# The bulk modulus of AlRh (CsCl type) as a function of pressure

Using Quantum ESPRESSO with PBEsol, we search for the pressure giving AlRh (CsCl type) a bulk modulus of 226.85 GPa, within 1.00 GPa. We can run at 0, 1.5, 3 and 6 GPa only.

We start at 0 GPa and obtain 213.31 GPa.

Starting from an extreme setting left just one direction open once the first value proved too low. Next in line is 1.5 GPa, which yields 220.08 GPa.

The linear estimate from the last two runs is about 3.0 GPa. At 3 GPa, the nearest setting available, the result is 226.79 GPa.

That is close enough to the target of 226.85 GPa, and the search stops here.